The target was a mean nearest-neighbour distance of 2.999 Å for Bi4Te3Se3 (single layer), with a tolerance of 0.001 Å, and the setting to find was the biaxial strain in its plane. All runs used PBE in VASP. The calculations could only be run at 0, +0.75, +1.5 and +2.25 %.

At +0.75 %, the first result was 2.987 Å.
With the result too low, I used the fact that stretching a crystal usually moves its atoms apart to pick the side of the next step. +2.25 % gave 2.999 Å.
The result was within the tolerance, which ended the search after two runs.